We wanted to find the biaxial strain in the (0001) plane at which the volume per atom of AlGa5As6 (P3m1) came to 23.89 Å³, within 0.08 Å³, and answered this with PBEsol calculations in GPAW. Runs could be carried out only at -2.4, -1.2, 0, +1.2 and +2.4 %, so the search was restricted to these settings.

The search started with a run at -2.4 %, which gave 22.19 Å³.

At this stage the value was too low. It is known that stretching a crystal usually gives it more volume. The search therefore continued with -1.2 %, and the result was 22.59 Å³.

Treating the last two results as lying on a straight line gave an estimate of about +2.7 %, so the next run was made at +2.4 %, yielding 23.83 Å³.

The value was within the tolerance of the target, which ended the search.